This entry records a search for the biaxial strain in the (100) plane at which ZnCdCl4 (C2/m) attains a band gap of 3.457 eV to within 0.020 eV, using optB88-vdW in SIESTA 5.4.2. Atomic positions and cells were taken from a prior relaxation with PBE+D3(BJ). For this question the available runs cover -1.2, 0, +1.2 and +2.4 % only.

The search begins at 0 %, where the result is 3.726 eV.

The value lies above the target. With only one point it is unclear in which direction to move, so the next run is at +2.4 %. It gives 3.460 eV.

This result lies within the tolerance, and the search ends.